The search concerns 13 crystals of space group Im-3m, and the goal is a formation energy of -0.48 eV/atom, within 0.10 eV/atom. With PBE+U in VASP 6.6.1, the candidates are calculated one at a time. The table that follows lists the volume per atom of each candidate, taken from earlier calculations.

| candidate | volume per atom (Å³) |
|---|---|
| Eu3Zn6Ge2 | 21.40 |
| Gd4MgGa12 | 20.21 |
| Gd3Al2Au6 | 22.09 |
| Cs4NiCu3F12 | 15.43 |
| Ba4V3AgO12 | 13.61 |
| Eu3Ni6Au2 | 17.76 |
| Cs4MnCu3F12 | 15.78 |
| Gd3Co6Ge2 | 15.89 |
| Mn3BiF12 | 16.97 |
| Na4ZnNi3F12 | 12.82 |
| NaEu4B3N6 | 15.38 |
| Cr3AsF12 | 15.30 |
| Li2Eu3Ni6 | 16.68 |

Earlier results for crystals of space group Im-3m show that those with a larger volume per atom mostly have a higher formation energy. This trend guides the choice of candidates. We begin with Cr3AsF12, which gives -2.84 eV/atom. With the last value too low, Eu3Zn6Ge2 is taken next, as its volume per atom (21.40 Å³) is larger. The calculation yields -0.26 eV/atom. The linear estimate from the last two results is a volume per atom of about 20.88 Å³. Closest to this among those left is Gd4MgGa12 at 20.21 Å³, giving -0.49 eV/atom. This crystal is the one sought, and the search ends after three runs.